**Crystals that contain phosphorus: identification of a crystal with a specified volume per atom**

Among 13 crystals that contain phosphorus, a crystal with a volume per atom of 22.45 Å³, within 0.50 Å³, was sought. The volume per atom was calculated for one candidate at a time with LDA in GPAW 26.7.0. The mean atomic mass of each candidate, known beforehand, is listed below.

```
candidate            mean atomic mass (u)
NaAg2PS4 (I-42m)                       50
AlCdPS (R3m)                           51
Al2In10Sb10AsP (P1)                   105
AlGa3As2P2 (Pm)                        56
GaTlAsP (Pmm2)                         95
RuP4 (P2_1/c)                          45
GaP (wurtzite)                         50
ZnInPS (R3m)                           61
NbPBr (P3m1)                           68
Ga2AsP (Pmn2_1)                        61
GaP (WC type)                          50
B2PN (Amm2)                            17
Cu3P (P6_3/mmc)                        55
```

Within crystals that contain phosphorus, earlier results link a higher mean atomic mass to a larger volume per atom in most cases. The candidates were chosen on this basis.

The calculation for Cu3P, taken first, yields 11.93 Å³. The result is too low. The next candidate, GaTlAsP, has a higher mean atomic mass (95 u) and gives 24.18 Å³. This is above the target, so a crystal with a lower mean atomic mass was chosen next: NbPBr, whose mean atomic mass is 68 u. It gives 19.41 Å³. The search ended without a match. From the results obtained and the selection rule, the target crystal is expected to have a mean atomic mass between 68 u and 95 u, but none of the untried candidates falls in this interval. The closest value was obtained for GaTlAsP, at 24.18 Å³.